This search runs through 15 crystals of space group P-3m1 to find an elastic constant C33 of 286.3 GPa, allowing 10.0 GPa. Calculations with MACE-MPA-0+D3(BJ) in MACE 0.3.16 are done for one crystal at a time. For each candidate, the formation energy is already available from previous calculations.

| candidate | formation energy (eV/atom) |
|---|---|
| BaHfAs2O8 | −2.392 |
| SnSiO4 | −1.995 |
| TaAg3Sb2O9 | −1.439 |
| ZrHf4Se10 | −1.373 |
| GeSn4Se10 | −0.362 |
| YSc2N3 | −1.995 |
| LuYAl2O6 | −3.510 |
| CaMg2As2 | −0.968 |
| ZnAl2SnO6 | −2.326 |
| MgH2O2 | −1.950 |
| ZrHf4Ti3S16 | −1.557 |
| LaScIn2O6 | −2.645 |
| TiSn3Se8 | −0.565 |
| ZrTi2S6 | −1.446 |
| Zr2SeS3 | −1.565 |

The choice is guided by earlier results for crystals of space group P-3m1. In these, a higher formation energy mostly accompanies a lower elastic constant C33.

ZnAl2SnO6 is calculated first and gives an elastic constant C33 of 137.8 GPa.

The result falls short of the target. The next candidate should have a lower formation energy, and LuYAl2O6, at −3.510 eV/atom, is chosen. It yields 285.8 GPa.

The target was 286.3 GPa. This crystal meets it within the tolerance, so the search stops here.